## Effect of share of O replaced by N on the lattice parameter c of ZrO2 (P4_2/nmc), with a target value in view

At which share of O replaced by N does the lattice parameter c of ZrO2 (P4_2/nmc) reach 5.212 Å, within 0.003 Å? I answer this with PBE calculations in VASP 6.6.1. Available settings: 0, 6.25, 12.5 and 25 %. Calculations at other settings are not possible.

My first run is at 6.25 %. It gives 5.247 Å. Too high so far. I probe 0 % to see which way the value moves, and obtain 5.280 Å. Fitting a straight line to the last two runs, I expect the target near 12.9 %. The run at 12.5 %, the nearest option, gives 5.233 Å. The value moved the right way but stopped short, so I try 25 %, further along. It gives 5.213 Å. This result lies within the tolerance of the target, and I stop after four runs.